Which of the crystals of two elements reaches a given band gap

The runs below search 11 crystals of two elements for one whose band gap is 2.05 eV, allowing 0.20 eV either way. Each run covers one candidate and uses rSCAN in Quantum ESPRESSO 7.5. The geometries were not relaxed with the method used for the values here, but with r2SCAN+D3(BJ). Each candidate's mean atomic mass was available from the start and is listed below.

| candidate | mean atomic mass (u) |
|---|---|
| BeCl2 (Ibam) | 26.6 |
| CuI (rock salt) | 95.2 |
| HfS3 (P2_1/m) | 68.7 |
| H2S (P4_2nm) | 11.4 |
| BeCl2 (CdI2 type) | 26.6 |
| BeBr2 (Ibam) | 56.3 |
| CuI (P-3m1) | 95.2 |
| TiBr4 (C2/c) | 73.5 |
| TiS3 (P2_1/m) | 36.0 |
| CuI (wurtzite) | 95.2 |
| CuI (zinc blende) | 95.2 |

Within crystals of two elements, previous results show an opposite trend between the two properties: as the mean atomic mass increases, the band gap mostly decreases. The next candidate is chosen with this in mind.

The search starts with CuI (wurtzite), whose band gap turns out to be 1.77 eV. The last result is too low, so a crystal with a lower mean atomic mass is next: TiBr4, whose mean atomic mass is 73.5 u. It gives 1.94 eV. The search stops here, since this crystal is the one that was looked for.